The question was which of 11 crystals with the spinel structure has a band gap of 0.7 eV, within 0.1 eV. The band gap was calculated with r2SCAN in GPAW, for one candidate at a time. The crystal structures had been relaxed with PBE before these calculations were made.

Below, each candidate is given with its mean atomic mass, which was known in advance.

```
candidate  mean atomic mass (u)
Mg2SnO4                    33.0
Mg2PbO4                    45.7
In2CdS4                    67.2
CaRh2O4                    44.3
MgRh2O4                    42.0
Y2ZnSe4                    79.9
Na2WO4                     42.0
MgIn2O4                    45.4
ZnFe2Se4                   70.4
ZnRh2O4                    47.9
In2CdO4                    58.0
```

For crystals with the spinel structure, a higher mean atomic mass has been found in earlier results to go mostly with a smaller band gap. The choice was guided by this.

The first calculation was done for In2CdO4 and gave a band gap of 1.4 eV.

Too high a result was obtained, and the next candidate, In2CdS4, was picked for its higher mean atomic mass of 67.2 u. Its result is 1.6 eV.

Against the rule of thumb, In2CdS4 took the result further from the target. Evidently the mean atomic mass is not the only thing that matters, and the search went on. To bring the result down, Y2ZnSe4 was taken next, as its mean atomic mass of 79.9 u is higher. It gave 0.7 eV.

This crystal is therefore the one that was looked for, and the search was ended there.